Goal: among 8 crystals of space group I4_1md, find one whose density is 12.2 g/cm³, allowing 0.2 g/cm³ either way. We run PBEsol in CP2K for one candidate at a time. The mean atomic mass is already known for every candidate, as listed below.

| candidate | mean atomic mass (u) |
|---|---|
| HfPbO4 | 74.9 |
| TaAs | 127.9 |
| SiGeO4 | 27.5 |
| NbN | 53.5 |
| NbAs | 83.9 |
| NbNO | 41.0 |
| HfSiO4 | 45.1 |
| NbP | 61.9 |

Among crystals of space group I4_1md, a higher mean atomic mass has mostly gone together with a higher density in earlier results, which helps guide the choice here.

Our first calculation is for HfSiO4. The result is 7.4 g/cm³. To bring the value up, we choose a crystal with a higher mean atomic mass, namely TaAs (127.9 u). The result is 12.3 g/cm³. So this crystal matches within the tolerance, and the search stops here.